Search over biaxial strain in the (0001) plane for a target volume per atom of Ti4ZnPbN2 (P-6m2)

At which biaxial strain in the (0001) plane does the volume per atom of Ti4ZnPbN2 (P-6m2) come to 13.578 Å³, to within 0.020 Å³? Calculations with LDA in CP2K are used to find out. Only the settings -0.8, 0, +0.8 and +1.6 % can be run.

At −0.8 %, the calculated value is 13.183 Å³.

Stretching a crystal usually gives it more volume, and the value so far is too low. The next run accordingly uses 0 % and yields 13.302 Å³.

A straight line through the last two points meets the target at about +1.86 %, so the next run is at +1.6 %, the nearest available setting. It gives 13.572 Å³.

The result is within the tolerance, so no further runs are needed. Total: three runs.